### Selecting a crystal by band gap from crystals that contain yttrium

This search looks for a crystal with a band gap of 6.15 eV, within 0.20 eV, among 12 crystals that contain yttrium. Each candidate in turn gets an LDA calculation in GPAW 26.7.0. For each candidate, earlier calculations supply the mean nearest-neighbour distance, shown in the table that follows.

```
candidate    structure  mean nearest-neighbour distance (Å)
LaYRu6B4        P6/mmm                                2.295
Y3PbC            Pm-3m                                2.602
YScAlN3           P3m1                                2.189
LuY2ScO6         P-6m2                                2.105
YScPt2Sb2        P-4m2                                2.741
YPO4          I4_1/amd                                1.665
YRh3B            Pm-3m                                2.232
Y6ScInN8          C2/m                                2.343
YScO3             R-3c                                2.068
YAg3C            Pm-3m                                2.347
Li2Y       cubic Laves                                3.019
YGaN2            I-42d                                2.044
```

The choice follows a trend in earlier results for crystals that contain yttrium: where the mean nearest-neighbour distance is larger, the band gap is mostly smaller.

The first candidate is Y3PbC, with a band gap of 0.00 eV.

Since the value is too low, the next choice is YPO4, with a smaller mean nearest-neighbour distance of 1.665 Å. The calculation returns 6.03 eV.

With this result, the crystal matches the target, and the search finishes.